At which biaxial strain in the (100) plane does Cs2AgSbI6 (P4/mmm) have a density of 4.61 g/cm³, within 0.01 g/cm³? This is determined with WC calculations in SIESTA 5.4.2. Runs are possible only at 0, +1.2, +2.4 and +3.6 %.

Starting at 0 % gives 4.87 g/cm³. Stretching a crystal usually lowers its density. As the value is too high, +2.4 % is the next setting to try. It gives 4.70 g/cm³.

A straight-line estimate gives about +3.7 %. The nearest setting, +3.6 %, yields 4.61 g/cm³. This is close enough to 4.61 g/cm³. The search is complete.